On the biaxial strain in the (110) plane required for a given volume per atom of ZrW2 (cubic Laves)

At what biaxial strain in the (110) plane does the volume per atom of ZrW2 (cubic Laves) reach 18.51 Å³, to within 0.02 Å³? This question is addressed here by calculations with EAM in LAMMPS. The set of settings at which calculations were possible is limited to -1, -0.5, 0, +0.5 and +1 %.

The starting point is −0.5 %, for which the calculation returns 18.41 Å³.

Given that the present result is too low, and given that stretching a crystal usually gives it more volume, the appropriate next setting is 0 %. It gives 18.51 Å³. The result is therefore within the tolerance, and the search concludes.